To find a crystal with a transverse speed of sound of 1.79 km/s, within 0.03 km/s, among 10 crystals of space group P3m1 that contain selenium, we calculate the transverse speed of sound of the candidates one by one, with PBEsol in the unnamed code. Before choosing, we list the volume per atom of each candidate, which earlier calculations have already provided.

| candidate | volume per atom (Å³) |
|---|---|
| Zn3CdSeS3 | 21.294 |
| La2HSeSF | 18.940 |
| Zn5HgSe2S4 | 21.185 |
| Hg2SeS | 27.071 |
| ZnCdHgSe3 | 26.381 |
| Zn3Cd3Se2S4 | 22.967 |
| Cd6Se5S | 27.540 |
| Zn5CdSe2S4 | 21.096 |
| MgCd5Se3S3 | 26.012 |
| ZnCd5Te4Se2 | 31.041 |

Earlier results for crystals of space group P3m1 that contain selenium show that those with a larger volume per atom mostly have a lower transverse speed of sound, and this guides the choice.

For Zn3Cd3Se2S4, the first candidate, the transverse speed of sound is 2.11 km/s.

Since the value is too high, we pick a candidate with a larger volume per atom. That is MgCd5Se3S3, at 26.012 Å³, which yields 1.83 km/s.

Treating the last two results as lying on a straight line, we expect the target near a volume per atom of 26.447 Å³. We take ZnCdHgSe3, whose volume per atom of 26.381 Å³ is closest, and get 1.63 km/s.

After three runs, the search ends without a match. Going by the results so far and the rule we used to guide the search, the crystal we want should have a volume per atom between 26.012 Å³ and 26.381 Å³. None of the untried candidates lies in that interval. The closest result was that of MgCd5Se3S3, at 1.83 km/s.